A search among crystals that contain antimony for a given effective electron mass

The target is an effective electron mass of 0.399 mₑ, within 0.010 mₑ, among 10 crystals that contain antimony. We evaluate the candidates singly with MS2 in VASP 6.6.1.

Each candidate already has a calculated minimum direct gap, shown in the table.

```
candidate    structure  minimum direct gap (eV)
Al3InSbP3         Pmm2                     1.26
Al3SbAsP            Cm                     1.16
TaSbO5            P2/m                     1.99
AlGaSbAs           R3m                     0.88
Al2BSb2As         P3m1                     0.42
Al2GaSb2As        P3m1                     0.83
SrSb2O6          P-31m                     3.68
In4SbP3          P-43m                     0.33
Al3Ga2Sb4As       Imm2                     0.87
Li2TaSbO6         P4/m                     3.07
```

Among crystals that contain antimony, a larger minimum direct gap mostly goes with a larger effective electron mass, according to earlier results. The search uses this to pick the next candidate.

1. Our first calculation, on In4SbP3, returns 0.038 mₑ.
2. Since the value lies below the target, we choose a larger minimum direct gap and calculate SrSb2O6 (3.68 eV), which gives 0.403 mₑ.

With this result the search finds its crystal and stops after two runs.